## Finding the pressure that gives H4C8N (P-1) a set minimum direct gap

Which pressure gives H4C8N (P-1) a minimum direct gap of 2.092 eV, within 0.005 eV? Runs with non-SCC DFTB+LJ in DFTB+ settle it. The calculations use structures relaxed previously with HSE06+D3. The available settings are 0, 0.5, 1, 1.5 and 2 GPa, and no others.

Starting point: 0 GPa, giving 2.183 eV. Since the first run, at an extreme setting, came out too high, the search can only move in one direction. 0.5 GPa is next and yields 2.156 eV. A linear estimate based on the last two runs gives about 1.69 GPa. The closest setting available is 1.5 GPa, with 2.112 eV. A straight line through the last two runs reaches the target near 1.95 GPa. The nearest available setting is 2 GPa, which gives 2.089 eV. The result is close enough to 2.092 eV, and the search ends here.